The effective electron mass of crystals of space group I-4: selection of a crystal with the wanted value

The search covers 11 crystals of space group I-4, with a target effective electron mass of 2.3 mₑ and a tolerance of 0.1 mₑ. Calculations are made with PBEsol in VASP 6.6.1, one candidate at a time. Structures relaxed beforehand with PBE were used.

For each candidate, the minimum direct gap from previous calculations is shown in the table below.

| candidate | minimum direct gap (eV) |
|---|---|
| HfGe5N8 | 1.11 |
| Li2ZnSnSe4 | 1.42 |
| SrCaTiSnO6 | 2.85 |
| Hf2VAlO8 | 1.77 |
| Zr2SiPbO8 | 2.04 |
| Zr2TiSiO8 | 3.34 |
| Mg2SiSnN4 | 2.27 |
| VBi2AsO8 | 2.39 |
| Li2CdSiTe4 | 1.69 |
| InCuGeS4 | 1.05 |
| Ge5SnN8 | 1.08 |

In choosing among the candidates, use is made of the observation that, for crystals of space group I-4, a larger minimum direct gap mostly goes with a larger effective electron mass.

First, Zr2SiPbO8 is calculated. Its effective electron mass is 0.8 mₑ. This is too low, so a crystal with a larger minimum direct gap is taken next: Zr2TiSiO8, with 3.34 eV. It gives 2.4 mₑ. This crystal is therefore the one that was sought, and the search ends.